**Search for the pressure that gives MgZnIn4O8 (F-43m) the wanted density**

Here the question is at what pressure the density of MgZnIn4O8 (F-43m) comes to 6.435 g/cm³ within 0.020 g/cm³, and it is answered by PET-OMat-S+D3(BJ) calculations run in UPET 0.3.1. Only the settings 0, 3, 6 and 9 GPa were accessible in the calculations.

At 0 GPa, the initial value is 6.183 g/cm³. So far the result is too low, and pressure raises the density. The search therefore moves to 3 GPa, where the value is 6.313 g/cm³.

From a straight line through the two most recent results, the target should be met at roughly 5.8 GPa. At 6 GPa, the nearest available setting, the result is 6.433 g/cm³. That is close enough to 6.435 g/cm³, and the search concludes after three runs.

Listed in the following table, in the order in which they were carried out, are all runs described above.

| pressure (GPa) | density (g/cm³) |
|---|---|
| 0 | 6.183 |
| 3 | 6.313 |
| 6 | 6.433 |